Searching among crystals that contain oxygen for a target maximum zone-centre phonon frequency without LO shift

This search goes through 12 crystals that contain oxygen looking for a maximum zone-centre phonon frequency without LO shift of 1177.8 cm⁻¹ (tolerance 30.0 cm⁻¹). Each candidate is calculated on its own, using r2SCAN+rVV10 in the unnamed code. Each candidate's mean nearest-neighbour distance is known from previous calculations and listed below.

\begin{tabular}{lr}
\hline
candidate & mean nearest-neighbour distance (Å) \\
\hline
Ca4Bi2O (I4/mmm) & 2.70 \\
ZnMoO4 (I4\_1/a) & 1.83 \\
MgSiO3 (R-3) & 1.81 \\
Ca2TaInO6 (P4/mmm) & 2.12 \\
CO2 (rutile) & 1.16 \\
Sr2ZrTiO6 (Fm-3m) & 2.14 \\
TaInGe2O6 (P4/mmm) & 2.11 \\
PbSb2O6 (R3) & 2.04 \\
Ge2CO6 (C222) & 1.53 \\
SrTiO3 (cubic perovskite) & 2.11 \\
ZnSnO2 (P4/nmm) & 2.05 \\
MoO3 (P2\_1/m) & 1.76 \\
\hline
\end{tabular}

For crystals that contain oxygen, past results show mean nearest-neighbour distance and maximum zone-centre phonon frequency without LO shift mostly moving in opposite directions: a larger mean nearest-neighbour distance, a lower maximum zone-centre phonon frequency without LO shift. That steers the search.

First candidate: Ca2TaInO6, with a maximum zone-centre phonon frequency without LO shift of 845.3 cm⁻¹.

Below target. Next is ZnMoO4, with a smaller mean nearest-neighbour distance (1.83 Å). Result: 867.9 cm⁻¹.

That falls short. Trying a smaller mean nearest-neighbour distance with Ge2CO6 (1.53 Å) gives 1186.0 cm⁻¹.

So this crystal is the one the search was after. Done after three runs.